# Search over thickness of a film with (001) faces for a prescribed mean nearest-neighbour distance of VO2 (Pnma)

Calculations with PBEsol in VASP 6.6.1 are carried out at several settings of thickness of a film with (001) faces in order to determine where the mean nearest-neighbour distance of VO2 (Pnma) reaches 1.800 Å, within 0.001 Å. The set of admissible settings is restricted to 4.2, 8.4, 12.6 and 16.8 Å.

An initial calculation at 8.4 Å yields 1.807 Å. The value exceeds the target, but one run alone does not indicate the direction of change. A second calculation at 12.6 Å gives 1.802 Å. The last step went in the right direction but not far enough, so the next run is made further on, at 16.8 Å. It gives 1.799 Å. This is sufficiently close to 1.800 Å, and the search concludes at this point.

A complete record of the runs described above, in the order of execution, is given below.

| thickness (Å) | mean nearest-neighbour distance (Å) |
|---|---|
| 8.4 | 1.807 |
| 12.6 | 1.802 |
| 16.8 | 1.799 |